# Tuning the band gap of MgTiGeO5 (Amm2) through the biaxial strain in the (100) plane

Calculations with PBEsol in VASP 6.6.1 locate the biaxial strain in the (100) plane at which the band gap of MgTiGeO5 (Amm2) comes to 2.38 eV, accepting a deviation of 0.02 eV. We compute this quantity only at 0, +1.5, +3 and +4.5 %.

At 0 %, the calculation yields 2.69 eV. The search starts at one end of the range, where the value turns out too high. The remaining settings all lie on one side, and the run with +3 % returns 2.39 eV. This result lies within the tolerance, and the search ends.